## Screening germanium-doped crystals that contain sulfur by gap between filled and empty levels

Which of 12 germanium-doped crystals that contain sulfur reaches a gap between filled and empty levels of 0.97 eV, within 0.04 eV? We answer by computing candidates in turn with PBEsol in the unnamed plane-wave code. For each candidate, the distance to the site's neighbours is known from previous calculations. These values are shown below.

| candidate | crystal structure | defect | mean distance to neighbours (Å) |
|---|---|---|---|
| BeAg2SiS4 | I-4 | Ge-doped, cell of 40 atoms | 2.239 |
| ZnAg2SnS4 | I-42m | Ge-doped, cell of 32 atoms | 2.264 |
| SnS2 | Fd-3m | Ge-doped, cell of 48 atoms | 2.434 |
| SrCu2SiS4 | I-42m | Ge-doped, cell of 32 atoms | 2.218 |
| Zn2AlCuS4 | I-42m | Ge-doped, cell of 40 atoms | 2.413 |
| CuCSN | R3m | Ge-doped, cell of 52 atoms | 1.681 |
| Ga4CdBi4S | Cm | Ge-doped, cell of 30 atoms | 2.774 |
| InBiS3 | – | Ge-doped, sheet, cell of 35 atoms | 2.634 |
| GaS | – | Ge-doped, sheet, cell of 36 atoms | 2.436 |
| GaCdSbS | R3m | Ge-doped, cell of 28 atoms | 2.578 |
| PbSb2S3O3 | Cm | Ge-doped, cell of 27 atoms | 1.857 |
| BeAg2SnS4 | I-4 | Ge-doped, cell of 32 atoms | 2.257 |

In earlier results for germanium-doped crystals that contain sulfur, a larger distance to the site's neighbours usually accompanies a smaller gap between filled and empty levels. Candidates are chosen with this in mind. We start with Ge-doped BeAg2SiS4, which gives 1.88 eV. The value lies above the target, so we move to a larger distance to the site's neighbours. Ge-doped Ga4CdBi4S has 2.774 Å and gives 0.00 eV. Fitting a straight line to the last two results gives a distance to the site's neighbours of about 2.498 Å. Of the candidates left, Ge-doped GaS lies closest with 2.436 Å. The calculation returns 0.00 eV. The result is too low. We therefore pick a crystal with a smaller distance to the site's neighbours: Ge-doped BeAg2SnS4, at 2.257 Å. It gives 0.95 eV. This lies within the tolerance, so this crystal is the one looked for.